The target was a density of states near the Fermi level of 0.287 states/eV per atom for PtSi (Pnma), within 0.010 states/eV per atom, reached by varying the share of Pt replaced by Zr. The calculations used r2SCAN+SOC in the unnamed code. Runs were possible only at 0, 6.25, 12.5 and 25 %.

At 0 %, the first run gave 0.231 states/eV per atom. The search opened at an extreme setting. The value there was under the target, so the next run moved inward to 12.5 %, which yielded 0.358 states/eV per atom. From a straight line through the last two points, the target lay at about 5.5 %. A run at the nearest available setting, 6.25 %, returned 0.283 states/eV per atom. The tolerance was met at this point, and the search for 0.287 states/eV per atom was complete.